## Screening crystals that contain zinc by minimum optical phonon frequency

Which of these 12 crystals that contain zinc reaches a minimum optical phonon frequency of 50.95 cm⁻¹, within 5.00 cm⁻¹? We find out by running r2SCAN in the unnamed code on one candidate after another.

From earlier calculations we already know the bulk modulus of each candidate:

| candidate | bulk modulus (GPa) |
|---|---|
| Zn2CdTe3 (P6_3mc) | 45.32 |
| ZnNi2Ge (Heusler) | 175.93 |
| ZnSiN2 (R3m) | 188.60 |
| Sc2ZnO4 (spinel) | 164.76 |
| Mg3ZnIn2 (P-62m) | 46.65 |
| ZnCu2GeSe4 (I-42m) | 68.05 |
| TiZn2 (cubic Laves) | 118.83 |
| Zn2TeSe (R3m) | 56.04 |
| Zn2Cd3Hg3Se8 (Cmm2) | 54.11 |
| MgZnHgO3 (P3m1) | 117.42 |
| Zn3CdTe3Se (P3m1) | 48.64 |
| ZnAl7 (P4/mmm) | 92.26 |

For crystals that contain zinc, earlier results suggest a simple rule: a higher bulk modulus mostly means a higher minimum optical phonon frequency. We follow it here.

We begin with Sc2ZnO4, which gives 115.20 cm⁻¹. That is too high, so next we take a crystal with a lower bulk modulus: ZnAl7, whose bulk modulus is 92.26 GPa. It gives 118.54 cm⁻¹. The result for ZnAl7 moved away from the target, against the rule of thumb, so the bulk modulus is not all that counts. We carry on with the search. Since the result is above the target, we pick Zn2CdTe3, with a lower bulk modulus of 45.32 GPa. Result: 21.50 cm⁻¹. A linear estimate from the last two results points to a bulk modulus of roughly 59.57 GPa. The closest remaining candidate is Zn2TeSe, at 56.04 GPa, which gives 48.71 cm⁻¹. That matches 50.95 cm⁻¹ within the tolerance, so this crystal is our answer.